The aim is to identify, among 14 crystals of space group P3m1, one whose minimum optical phonon frequency equals 22.6 cm⁻¹ within 3.0 cm⁻¹. Each candidate is calculated separately in the unnamed plane-wave code using PBE.

The volume per atom of each candidate is known from earlier calculations and is listed below.

```
candidate    volume per atom (Å³)
Mg2Zn2TeSe3                 26.86
Si3Ge3Sn2                   25.26
TaW2MoN4                    10.37
SrCeO3                      15.67
CdPbS2                      30.71
Ge2Sn3C                     25.28
Si3Ge5                      22.35
MgHgTeSe                    31.89
Al2PN                       15.27
Si5Sn                       22.76
AlIn2Sb3                    34.31
In2SbP                      31.28
Si5SnC6                     11.42
Si3SnC2                     16.04
```

The search is guided by earlier results for crystals of space group P3m1: in these, a larger volume per atom is mostly accompanied by a lower minimum optical phonon frequency. The search begins with Si3Ge3Sn2, for which the calculated minimum optical phonon frequency is 39.6 cm⁻¹. With the value too high, CdPbS2 is chosen next for its larger volume per atom of 30.71 Å³. The calculation returns 23.6 cm⁻¹. This is close enough to the target of 22.6 cm⁻¹, and the search concludes with this crystal after two runs.